# Finding the biaxial strain in its plane that gives MoSe2 (single layer) its wanted ionisation energy

At which biaxial strain in its plane does the ionisation energy of MoSe2 (single layer) reach 5.385 eV, within 0.005 eV? Calculations with PBEsol in GPAW 26.7.0 answer this. Only the settings -1, -0.5, 0, +0.5 and +1 % are available for a run, and the search stays within them.

The search begins at 0 %, which gives 5.363 eV. We need a second point, because the value is too low and one run does not show the way. At -0.5 % we get 5.340 eV. A linear estimate gives about +0.48 %. Since +0.5 % is the nearest available setting, we run it and get 5.387 eV. The result falls within the tolerance, which completes the search.

The next table sums up the runs in the order in which the text describes them.

| strain (%) | ionisation energy (eV) |
|---|---|
| 0 | 5.363 |
| -0.5 | 5.340 |
| 0.5 | 5.387 |